One of 8 films with (010) faces that contain nitrogen is to be identified whose ionisation energy comes to 3.9 eV, within 0.1 eV. The candidates are calculated in turn with PBE in the unnamed plane-wave code. The following table lists the candidates together with their band gap, taken from earlier calculations.

\begin{tabular}{lrrr}
\hline
candidate & crystal structure & film & band gap (eV) \\
\hline
ScAlB2N4(010) & – & 10 Å, Sc at the surface & 1.4 \\
Mg2ZnSi3N6(010) & Cm & 13.8 Å & 1.2 \\
YSc2N3(010) & C2/m & 9.9 Å & 0.6 \\
Y2Sc3AlN6(010) & C2/m & 14.6 Å & 0.5 \\
Sc3AlN4(010) & C2/m & 7.8 Å & 0.7 \\
AlGa4InN6(010) & Cm & 4.9 Å & 1.2 \\
AlBN2(010) & Pmc2\_1 & 10.1 Å & 2.1 \\
ScAlIn2N4(010) & Cm & 8.6 Å & 1.1 \\
\hline
\end{tabular}

For films with (010) faces that contain nitrogen, previous calculations indicate that the ionisation energy is mostly higher where the band gap is larger. The candidates are selected on this basis.

1. The search begins with YSc2N3(010). Its ionisation energy is 2.9 eV.
2. The result falls short of the target. The next candidate is therefore ScAlIn2N4(010), whose band gap is larger at 1.1 eV. Its result is 4.8 eV.
3. The result exceeds the target. The next candidate is therefore Sc3AlN4(010), whose band gap is smaller at 0.7 eV. Its result is 3.5 eV.

The three runs made did not yield the wanted crystal. Its band gap is expected to lie between 0.7 eV and 1.1 eV, an estimate based on the results so far and on the rule that directed the search. Every untried candidate lies outside this interval. The closest value obtained was 3.5 eV, for Sc3AlN4(010).